In-plane stress of In5CuSe8 (P-42m) as a function of biaxial strain in the (001) plane

This section determines the biaxial strain in the (001) plane at which In5CuSe8 (P-42m) has an in-plane stress of 0.4 GPa, within 0.1 GPa, using PBEsol in GPAW 26.7.0. Only the following settings are available for the runs: -2, -1, +1 and +2 %.

Starting at -1 %, the calculation yields -0.5 GPa. Because more stretching needs more tensile stress, a value that is too low calls for a move toward +2 %. The run there gives 0.9 GPa.

From a linear estimate through the last two runs, the target lies at about +0.9 %. The closest setting, +1 %, gives 0.4 GPa. This meets the target: at +1 %, the value is 0.4 GPa, after three runs in total.